Solving for the biaxial strain in the (110) plane at which TiO2 (I4_1/amd) reaches a target band gap

Task: find the biaxial strain in the (110) plane that brings the band gap of TiO2 (I4_1/amd) to 1.89 eV. The result may deviate by 0.01 eV. We compute with LDA (VWN) in FLEUR MaX-R8.1. A separate relaxation with PBEsol gave the crystal structures. Only the following settings can be computed: -3, -2, -1 and 0 %.

A run at 0 % comes first. It returns 2.03 eV. An extreme setting was tried first. The value there is too high. Only one direction is left open. Setting −1 % is run next. It yields 1.99 eV. From the last two runs, a straight line gives about −3.5 %. We take −3 %, the nearest setting. It returns 1.89 eV. The result is close enough to 1.89 eV. No further run is needed.